### Finding a crystal of a chosen band gap among crystals of space group P6_3mc

Sought: which of 13 crystals of space group P6_3mc has a band gap of 4.53 eV, within 0.10 eV. The band gap is calculated with HSE06 in VASP 6.6.1, one candidate at a time. Relaxation of the structures was done earlier, with r2SCAN, a different method.

Listed below is the mean atomic mass of each candidate, known beforehand.

```
candidate   mean atomic mass (u)
CuTeCN                     54.29
AlGaInP3                   50.74
AlGaInAs3                  72.72
AlGaInSb3                  96.13
MgS                        28.18
Ga4SbP3                    61.70
Sr2AlInSn2                 92.41
ZnHg3S4                    99.42
SrSnO3                     50.87
CdS                        72.23
CuCSN                      30.41
HfSi2C3                    45.12
AlGaInN3                   42.26
```

Among crystals of space group P6_3mc, a higher mean atomic mass has mostly gone with a smaller band gap in earlier results. The choice is guided by this.

The first candidate is Ga4SbP3, with a band gap of 1.28 eV. The result is too low, so a crystal with a lower mean atomic mass is taken next: MgS, with 28.18 u. It gives 4.56 eV. This crystal is the one sought, and the search ends.